We look for the pressure at which Ca (fcc) has a density of 1.924 g/cm³. A deviation of up to 0.030 g/cm³ is accepted. Each run is a vdW-DF-cx calculation with Quantum ESPRESSO. Runs can be done at 0, 2, 4 and 8 GPa and nowhere else. Any answer has to come from one of these settings.

Starting point: 0 GPa. This gives 1.634 g/cm³.

So far the result is too low. From physics, pressure raises the density. The next setting is chosen on the side this points to. 4 GPa gives 1.940 g/cm³.

This value is close enough to the target of 1.924 g/cm³. The search took two runs.

If exactly 1.924 g/cm³ is needed, interpolation points to about 3.79 GPa.